This section looks for the strain along [001] under uniaxial stress at which the volume per atom of Ti3Sb (Pm-3n) is 17.685 Å³, within 0.009 Å³. All runs use PBE in VASP 6.6.1. Calculations can be carried out only at the following settings: -2.4, -1.6, -0.8 and 0 %.

The first run, at 0 %, gives 17.753 Å³. It is known that stretching a crystal usually gives it more volume. With the current value too high, the search moves to −1.6 %, and the run returns 17.631 Å³.

From a linear estimate through the last two runs, the target lies near −0.89 %. The run at −0.8 %, the closest available, gives 17.691 Å³. That result lies within the tolerance, so the search stops here after three runs.

For reference, the complete set of runs is collected here in the order they were made.

| strain (%) | volume per atom (Å³) |
|---|---|
| 0 | 17.753 |
| −1.6 | 17.631 |
| −0.8 | 17.691 |